Screening crystals of the Cu3Au type for a given density

We searched 12 crystals of the Cu3Au type for a density of 3.48 g/cm³ within 0.50 g/cm³, calculating one candidate at a time with PBEsol in VASP. Each candidate with its known mean atomic mass:

```
candidate  mean atomic mass (u)
GaAg3                      98.3
HfH3                       45.4
TiH3                       12.7
ZrH3                       23.6
AlPt3                     153.1
MnBe3                      20.5
NiSn3                     103.7
Sc3Al                      40.5
In3Se                     105.9
La3In                     132.9
CuAu3                     163.6
AlCu3                      54.4
```

For crystals of the Cu3Au type, earlier results mostly pair a higher mean atomic mass with a higher density, and this guides the search.

Starting with AlCu3, the density comes out as 7.52 g/cm³.

Since the value is too high, we pick TiH3 with its lower mean atomic mass (12.7 u) and obtain 3.64 g/cm³.

The target, 3.48 g/cm³, is met within tolerance, so the search ends with this crystal after two runs.